Which of these 8 crystals of space group Fm-3m that contain oxygen has a mean nearest-neighbour distance of 2.1722 Å, to within 0.0030 Å? We find out by calculating candidates one after another with PBE in VASP 6.6.1. Each candidate's mean atomic mass is known beforehand and is listed here.

| candidate | mean atomic mass (u) |
|---|---|
| SrPb2TeO6 | 73 |
| MgPb2TeO6 | 66 |
| TiTaGe2O6 | 47 |
| Sr2MgBiO6 | 50 |
| CaPb2TeO6 | 68 |
| Ba2TaAlO6 | 58 |
| Ca2AgOsO6 | 47 |
| Mg2HfTiO6 | 37 |

The choice is guided by earlier results for crystals of space group Fm-3m that contain oxygen, where a higher mean atomic mass usually came with a larger mean nearest-neighbour distance. Starting with CaPb2TeO6, we get a mean nearest-neighbour distance of 2.1759 Å. Too high. Next is Ba2TaAlO6, whose mean atomic mass is lower at 58 u, and it gives 2.1717 Å. This crystal fits the requirement, which wraps up the search after two runs.